The number of layers at which the electron affinity of LiHO (P4/nmm) reaches 0.621 eV, within 0.006 eV, is sought here by calculations with r2SCAN+D4 in VASP. The calculations were carried out on structures that had already been relaxed with r2SCAN+D3(BJ). The settings considered here are restricted to 1, 2, 3 and 4 layers.

The first run, at 1 layer, yields 0.707 eV. The first calculation used the setting at one end of the range and gave a value above the target. The search was accordingly restricted to the remaining side, where 3 layers yielded 0.589 eV.

The target lies between the results at 1 layer and 3 layers, so 2 layers is tried next, giving 0.619 eV. This lies within the tolerance, and the search was concluded after three runs.